Finding the wanted lattice parameter c among crystals of space group P4_12_12

I search 10 crystals of space group P4_12_12 for a lattice parameter c of 7.4238 Å, within 0.0700 Å. Each candidate gets its own PBEsol calculation in Quantum ESPRESSO. The mean atomic mass is known for all candidates, as listed below.

| candidate | mean atomic mass (u) |
|---|---|
| PbF2 | 81.7 |
| TeO2 | 53.2 |
| CO2 | 14.7 |
| LiGaO2 | 27.2 |
| NaFeO2 | 27.7 |
| LiAlO2 | 16.5 |
| LiInO2 | 38.4 |
| SiSe2 | 62.0 |
| GeO2 | 34.9 |
| SiO2 | 20.0 |

I let earlier results for crystals of space group P4_12_12 guide the choice. In those, the lattice parameter c is mostly larger where the mean atomic mass is higher. I start with PbF2, which gives 8.0269 Å. That is too high, so I take a crystal with a lower mean atomic mass next: SiSe2, whose mean atomic mass is 62.0 u. It gives 8.3708 Å. The value for SiSe2 moves away from the target, which shows that the mean atomic mass is not the whole story. Since the result lies above the target, I pick LiInO2, whose mean atomic mass is lower at 38.4 u. It gives 6.5991 Å. Going by a straight line through the last two results, the target lies near a mean atomic mass of 49.4 u. The closest remaining candidate is TeO2, at 53.2 u, which gives 7.4287 Å. That is within the tolerance, so this is the crystal the search was for.